This page records a search among 12 crystals of space group P4/mmm that contain copper for a maximum zone-centre phonon frequency without LO shift of 137.84 cm⁻¹ (tolerance 20.00 cm⁻¹). Each candidate was calculated individually with SevenNet-0 as implemented in SevenNet. The mean atomic mass is available for all candidates and is tabulated here.

```
candidate    mean atomic mass (u)
Mn3Al6CoCu2                  42.7
TaAl5CuMo                    59.4
Ti2CuRu                      65.1
CaCuSe2                      65.4
Fe5CoCuPt                    74.6
RbMgCuF4                     35.6
Al2CoCuRu2                   63.1
Al2CuPtRu2                   85.8
Zr2CuSbO6                    46.4
TiAl2Cu                      41.3
Hf2CoCu                     119.9
Ni2Cu2N                      51.7
```

For crystals of space group P4/mmm that contain copper, earlier results indicate that the maximum zone-centre phonon frequency without LO shift is mostly lower where the mean atomic mass is higher. The choice of candidates follows this tendency.

The search begins with Al2CuPtRu2, which gives 369.84 cm⁻¹. To lower the result, a candidate with a higher mean atomic mass is needed. Hf2CoCu, at 119.9 u, gives 146.49 cm⁻¹. Since the value is within the tolerance, this crystal is identified as the one sought, and no further candidates need to be examined.